# Adjusting pressure to reach a target mean nearest-neighbour distance in InN (wurtzite)

To find the pressure at which InN (wurtzite) has a mean nearest-neighbour distance of 2.091 Å within 0.004 Å, runs at several settings are calculated with PBEsol in VASP. Calculations are available only at 0, 5, 10, 15 and 20 GPa.

A first run at 5 GPa yields 2.133 Å. The value found up to this point is too high. Pressure usually brings the atoms closer together, so the search moves to 10 GPa, where the result is 2.112 Å. On a straight line through the last two runs, the target falls at roughly 15.0 GPa. The next run is therefore at 15 GPa, which gives 2.093 Å. Since the value is now within the tolerance, no further runs are needed. The search took three runs in all.